### LuAuGe (P6_3mc): basal-plane Drude plasma energy against biaxial strain in the (0001) plane

At which biaxial strain in the (0001) plane does the basal-plane Drude plasma energy of LuAuGe (P6_3mc) reach 1.991 eV, within 0.020 eV? Calculations with PBEsol in the unnamed code answer this. The settings available for runs are 0, +1.5, +3 and +4.5 %, and no others.

First run: at 0 %, the value is 1.863 eV. The first run at an extreme setting gave a value that was too low. This leaves settings on one side only. We therefore try +3 %. The result is 2.121 eV. By a linear estimate, the target lies at about +1.5 %. The next run is at +1.5 %, the nearest available setting. It yields 1.996 eV. This result meets the target. The search stops after three runs.

Here are the runs described above, listed in the order made.

```
strain (%)	basal-plane Drude plasma energy (eV)
0	1.863
3	2.121
1.5	1.996
```